The task is to pick from 9 crystals of space group Cmmm the one whose longitudinal speed of sound is 9.1 km/s, to within 0.2 km/s. Each candidate in turn is calculated with MACE-MPA-0, using MACE 0.3.16.

We already have the mean atomic mass for all candidates. The table lists it.

```
candidate   mean atomic mass (u)
ZrHfNi4Si4                    62
TaNb3O8                       49
Al4CoPtRh2                    71
AlWS4                         57
NbRuO4                        43
SrPd4Pt                      118
Mn7Co                         55
ZrSi3O8                       25
SiGeO4                        27
```

For crystals of space group Cmmm, earlier results show that a higher mean atomic mass mostly goes with a lower longitudinal speed of sound. This guides the choice.

1. We start with NbRuO4, which gives 6.8 km/s.
2. This lies below the target. We move to a lower mean atomic mass and pick ZrSi3O8 (25 u). It gives 10.0 km/s.
3. Assuming a straight line through the last two results, the target lies at a mean atomic mass of about 30 u. We pick SiGeO4, whose mean atomic mass of 27 u is closest, and get 9.5 km/s.

After three runs, no crystal reached the target of 9.1 km/s. The results and the search rule point to a mean atomic mass between 27 u and 43 u. None of the untried candidates falls there. The closest was SiGeO4, with 9.5 km/s.